The mean nearest-neighbour distance of GaInN2 (R3m) is to be brought to 1.952 Å, within 0.001 Å, by adjusting the thickness of a film with (11-20) faces. Each setting is calculated with PBE using VASP. Calculations are available only at the following settings: 5.1, 6.8, 8.5 and 10.2 Å.

The first setting tried is 8.5 Å, and the value there is 1.978 Å. This is too high, and one run does not show which way to move, so a second run is made at 10.2 Å. It gives 1.981 Å.

This is further from the target than before, so 6.8 Å, in the opposite direction, is tried next. It gives 1.963 Å. The change was in the right direction but too small. Going on to 5.1 Å gives 1.952 Å. This meets the target: at 5.1 Å the value is 1.952 Å.

All of the runs mentioned so far are collected below, in the sequence in which they were made.

```
thickness (Å)	mean nearest-neighbour distance (Å)
8.5	1.978
10.2	1.981
6.8	1.963
5.1	1.952
```